### Finding the strain along [010] under uniaxial stress that gives Zn3SeS2 (C222) a chosen volume per atom

The strain along [010] under uniaxial stress is adjusted until the volume per atom of Zn3SeS2 (C222) lies within 0.02 Å³ of 19.35 Å³. Each run uses PBE as implemented in VASP. Runs could be carried out at -2.4, -1.2, 0, +1.2 and +2.4 % and at no other setting.

The search begins at 0 %, which gives 19.25 Å³.

The last result was too low. The correction follows from the fact that stretching a crystal usually gives it more volume. The next run was made at +1.2 %. This gave 19.36 Å³. This value is within the tolerance. The search ends after two runs.